I want the density of MgCd5S6 (Cm) to come to 4.30 g/cm³, within 0.01 g/cm³, and I search for the biaxial strain in the (010) plane that achieves this with BEEF-vdW calculations in VASP. Keep in mind that the calculations cover just -3.6, -2.4, -1.2 and 0 %. Values in between were not computed.

The first calculation is at 0 %. It gives 4.15 g/cm³. With the value too low, I look at what we know: stretching a crystal usually lowers its density. This points me to -1.2 %, and that run gives 4.20 g/cm³. According to a linear estimate from the last two runs, about -3.6 % should hit the target. The nearest available choice is -3.6 %. It yields 4.30 g/cm³. This is within the tolerance of the target, so I stop here after three runs.